Finding a target maximum zone-centre phonon frequency without LO shift within crystals that contain calcium

We search 12 crystals that contain calcium for one with a maximum zone-centre phonon frequency without LO shift of 203.96 cm⁻¹ to within 20.00 cm⁻¹. Candidates are calculated one after another using vdW-DF-cx in SIESTA 5.4.2.

As a starting point, the table below gives the volume per atom of each candidate, taken from earlier calculations.

```
candidate           volume per atom (Å³)
Ca2N (R-3m)                         23.0
Ca2PH (P3m1)                        24.1
CaCoO2 (P4/mmm)                     11.2
CaZnTe2 (R-3m)                      27.8
SrCaF4 (P4/nmm)                     14.9
CaBr2 (Pnnm)                        32.2
CaAl2 (P6/mmm)                      22.2
Ca2O (R-3m)                         20.9
CaAuAs (P6_3/mmc)                   22.2
Ca4Bi2O (I4/mmm)                    26.0
BaCaHf2O6 (Amm2)                    14.1
CaPb3 (Cu3Au type)                  29.5
```

Earlier results for crystals that contain calcium show that those with a larger volume per atom mostly have a lower maximum zone-centre phonon frequency without LO shift. This tendency guides the choice among the candidates.

The search begins with CaCoO2. Its maximum zone-centre phonon frequency without LO shift is 622.14 cm⁻¹. The result lies above the target. Moving to a larger volume per atom, we calculate CaAl2 (volume per atom 22.2 Å³) and find 351.97 cm⁻¹. A straight line through the last two results puts the target at a volume per atom of about 28.2 Å³. Of the crystals left, CaZnTe2 comes nearest, with 27.8 Å³, and gives 203.32 cm⁻¹. No further crystals need to be examined, since this one meets the target within the tolerance.